I went looking among 8 chlorine-doped crystals for one with a change in volume per atom of 0.84 % (tolerance 0.10 %), running MACE with MACE-MPA-0 on one candidate after another.

I already had the distance to the site's neighbours of every candidate from previous calculations, listed below.

```
candidate    crystal structure                      defect  mean distance to neighbours (Å)
Pb2SeS                  P4/nmm  Cl-doped, cell of 32 atoms                            3.174
Zn5Cd2Se2S5                R3m  Cl-doped, cell of 42 atoms                            2.690
KYS2                      R-3m  Cl-doped, cell of 52 atoms                            2.949
ZrHf5N6                   P2/m  Cl-doped, cell of 24 atoms                            2.474
Hf2W2C3                   R-3m  Cl-doped, cell of 28 atoms                            2.481
Ta4NbC5                   R-3m  Cl-doped, cell of 40 atoms                            2.482
Cu2GeSe3                  Imm2  Cl-doped, cell of 30 atoms                            2.521
AlAgTe2                  I-42d  Cl-doped, cell of 32 atoms                            3.158
```

Earlier results for chlorine-doped crystals show that those with a larger distance to the site's neighbours mostly have a smaller change in volume per atom, so I used that to guide my choice.

The first candidate was Cl-doped KYS2. Its change in volume per atom is 0.10 %.

Too low. Next I took Cl-doped Zn5Cd2Se2S5, whose distance to the site's neighbours is smaller (2.690 Å), and got 0.10 %.

That was too low. I tried Cl-doped Cu2GeSe3 next, with a distance to the site's neighbours of 2.521 Å, which is smaller, and found 0.86 %.

That makes this the crystal I was after, matching 0.84 % closely enough.